This section describes a search for the pressure that brings the volume per atom of W3MoO12 (I4mm) to 13.979 Å³, within a tolerance of 0.040 Å³. All runs used CHGNet 0.3.0 in the chgnet package. Runs could be performed only at 0, 3, 6, 9 and 12 GPa.

The first run, at 0 GPa, gives 14.490 Å³. Our value is too high. We know that pressure lowers the volume per atom, so the next setting to try is 3 GPa, and it yields 14.214 Å³. A straight line through the last two runs reaches the target at about 5.6 GPa. The nearest available setting is 6 GPa, which gives 13.981 Å³. That result lies within the tolerance, so the search stops after three runs.